### Al2InAs3 (Imm2): adjusting the strain along [001] under uniaxial stress to obtain a set band gap

The aim of this part was to find the strain along [001] under uniaxial stress at which the band gap of Al2InAs3 (Imm2) reached 1.77 eV, within 0.01 eV. To answer this, calculations were run with HSE06@PBE in GPAW 26.7.0. The atomic positions and cell shapes came from an earlier relaxation with PBEsol. For this question, the available settings were -1, 0, +1 and +2 %, and each run used one of these values.

The first run, at 0 %, gave 1.81 eV.

The value was above the target. Since one run could not show the direction, a second run was made at +2 %, which gave 1.71 eV.

A linear estimate based on the last two runs gave about +0.8 %. The run at the nearest available setting, +1 %, gave 1.76 eV.

This met the target of 1.77 eV within the tolerance, so the search was complete.